**Searching among crystals that contain sulfur for a given minimum direct gap**

Which of 11 crystals that contain sulfur has a minimum direct gap of 1.598 eV, give or take 0.050 eV? To answer this, we calculate the minimum direct gap of one candidate after another, using HSE06 in the unnamed code. Before these calculations, all structures were relaxed with a different method, r2SCAN+D3(BJ).

Below you find the mean atomic mass of each candidate, taken as known before the search starts.

```
candidate      structure  mean atomic mass (u)
AlGa2In3Se3S3         Cm                  70.3
Li3AlGa2Se3S3         Cm                  43.4
WMoS4              P-3m1                  68.0
GaInSeS            P-6m2                  73.9
ZrSeS               P2/m                  67.4
GaHgSeS            P-6m2                  95.3
Au2SO4              Fddd                  70.0
BiSbTe2S             R3m                 123.6
PtS2           CdI2 type                  86.4
HfSeS               P2/m                  96.5
SnSeS               P2/m                  76.6
```

Since earlier results for crystals that contain sulfur show that those with a higher mean atomic mass mostly have a smaller minimum direct gap, we let the mean atomic mass guide our choice.

We start with BiSbTe2S, whose minimum direct gap comes out as 0.470 eV.

Because the value is below the target, we look for a lower mean atomic mass and take SnSeS (76.6 u). Its result is 1.731 eV.

A straight line through the last two results puts the target at a mean atomic mass of about 81.6 u. Nearest remaining: PtS2 (86.4 u), which gives 1.598 eV.

This is the crystal we wanted, found after three runs.